This report tracks a search for the biaxial strain in the (001) plane that brings the volume per atom of PbO2 (rutile) to 14.562 Å³ within 0.030 Å³, using PBEsol in VASP 6.6.1. The available settings are limited to 0, +1, +2 and +3 %.

Run 1 at +1 % gives 14.378 Å³. It is known that stretching a crystal usually gives it more volume. With the value too low, the next setting is +2 %, and it gives 14.552 Å³. That lies within tolerance of the target of 14.562 Å³. The search ends after two runs.